Picking one of the films that contain silicon by its work function

We look for a work function of 4.24 eV, within 0.03 eV, among 8 films that contain silicon. The work function is calculated with r2SCAN in VASP, one candidate at a time.

Earlier calculations give the mean nearest-neighbour distance of each candidate. Here they are.

| candidate | crystal structure | film | mean nearest-neighbour distance (Å) |
|---|---|---|---|
| CoNiSi3Ge(11-20) | R3m | 5.7 Å | 2.3166 |
| SiGe2C(11-20) | P3m1 | 5.3 Å | 2.0518 |
| WSi2(0001) | P6_222 | 6.6 Å | 2.5148 |
| PdPtSi2(010) | Pmn2_1 | 11.1 Å | 2.4098 |
| Pd6Si2Ge(10-10) | P-62m | 17.0 Å | 2.4310 |
| SiC(100) | Pmma | 6.0 Å | 1.7428 |
| NiRuSiGe(001) | P2_1 | 9.3 Å | 2.3697 |
| WMo2Si6(001) | C222 | 6.6 Å | 2.5177 |

Earlier results give us a rule of thumb for films that contain silicon. When the mean nearest-neighbour distance is larger, the work function is mostly smaller. This guides which candidate we try. Our first calculation is for Pd6Si2Ge(10-10). It gives 4.66 eV. This is too high, so we go to a crystal with a larger mean nearest-neighbour distance. That is WMo2Si6(001), with 2.5177 Å. Its result is 4.24 eV. This is the crystal we were looking for.